The pressure at which the lattice parameter b of Cs3I2Br (C2/m) reaches 5.7617 Å, within 0.0200 Å, is sought by calculations with PET-OMAD-S in UPET 0.3.1. The available settings are limited to 0, 1.5, 3 and 6 GPa.

At 0 GPa, a value of 6.2402 Å is obtained in the first run. The value obtained so far is too high. Since pressure usually shortens the lattice parameters, 3 GPa was run next, and 5.9312 Å was obtained. A straight line through the last two runs reaches the target at about 4.6 GPa. The nearest available setting, 6 GPa, gives 5.7610 Å. The target of 5.7617 Å is thereby met within the tolerance. No further runs are needed.